# Finding the thickness of a film with (010) faces at which Cd4Te2SeS (Cm) reaches a target mean nearest-neighbour distance

We wanted to find the thickness of a film with (010) faces at which the mean nearest-neighbour distance of Cd4Te2SeS (Cm) came to 2.6224 Å, within 0.0009 Å, and answered this with MACE-MPA-0+D3(BJ) calculations in MACE 0.3.16. Calculations were limited to the settings 4.4, 6.6, 8.8 and 11 Å.

The search started with a run at 6.6 Å, which gave 2.6174 Å.
The value was too low. Since one run could not tell us the direction, we tried 4.4 Å next and obtained 2.5983 Å.
Since the last step had gone the wrong way, we tried 11 Å instead, which gave 2.6249 Å.
Since the results at 6.6 Å and 11 Å bracketed the target, we tried 8.8 Å, which lies between them, and obtained 2.6227 Å.
This fell within the tolerance, so the search was complete after four runs.